The thickness of a film with (10-10) faces at which ZnTe (wurtzite) reaches a target minimum direct gap

The task: find the thickness of a film with (10-10) faces at which ZnTe (wurtzite) has a minimum direct gap of 1.69 eV, to within 0.03 eV. We compute with PBEsol in Quantum ESPRESSO 7.5. Runs are possible at 3.7, 7.4, 11.1 and 14.8 Å, and at no other setting.

We begin with 7.4 Å. The result is 1.78 eV.

This exceeds the target, and one point cannot tell the direction. A second run at 14.8 Å gives 1.60 eV.

The runs at 7.4 Å and 14.8 Å bracket the target. We try 11.1 Å in between and obtain 1.70 eV.

We accept this result, since it falls within the tolerance around the target 1.69 eV. The search ends after three runs.